The task is to find, among 13 crystals of space group P4/mmm, a crystal with an elastic constant C33 of 311.9 GPa within 10.0 GPa. We calculate one candidate after another with LDA, using the unnamed plane-wave code.

From earlier calculations, I already know the formation energy of every candidate:

| candidate | formation energy (eV/atom) |
|---|---|
| ScAl2BiO6 | -2.810 |
| FeNiPt2 | -0.151 |
| TiInN2 | -0.731 |
| Sr2TiBiO6 | -2.690 |
| CaTi2PbO6 | -3.044 |
| Na2TaNbO6 | -2.849 |
| LaAl2BiO6 | -3.052 |
| Sr2TiNbO6 | -3.397 |
| Cs2TaNbO6 | -2.722 |
| Sc2AlCo | -0.458 |
| Al3Co | -0.308 |
| LuAl2BiO6 | -2.930 |
| Rb2TaNbO6 | -2.880 |

For crystals of space group P4/mmm, earlier results link a higher formation energy to a lower elastic constant C33 in most cases, and this guides the choice.

Our first calculation treats Sr2TiNbO6 and gives an elastic constant C33 of 398.9 GPa.

This is above the target, so we pick a crystal with a higher formation energy next: Sr2TiBiO6, with a formation energy of -2.690 eV/atom. It gives 308.4 GPa.

This matches 311.9 GPa within the tolerance, so the search ends here after two runs.